We look for the strain along [100] under uniaxial stress that brings the density of Sr2HfMnO6 (P4/mmm) to 6.573 g/cm³ (tolerance 0.009 g/cm³), using PBEsol in VASP. Runs are possible only at 0, +1.5, +3 and +4.5 %.

Starting at 0 %, the calculation returns 6.758 g/cm³. With the value too high, the search turns to +1.5 %, because stretching a crystal usually lowers its density. The run gives 6.695 g/cm³. A straight line through the last two results puts the target at roughly +4.4 %. At +4.5 %, the nearest setting available, the value is 6.569 g/cm³. The result is close enough to the target of 6.573 g/cm³. The search stops here.

Here are the runs, listed in the order in which they were carried out.

```json
[
  {"strain (%)": 0, "density (g/cm³)": 6.758},
  {"strain (%)": 1.5, "density (g/cm³)": 6.695},
  {"strain (%)": 4.5, "density (g/cm³)": 6.569}
]
```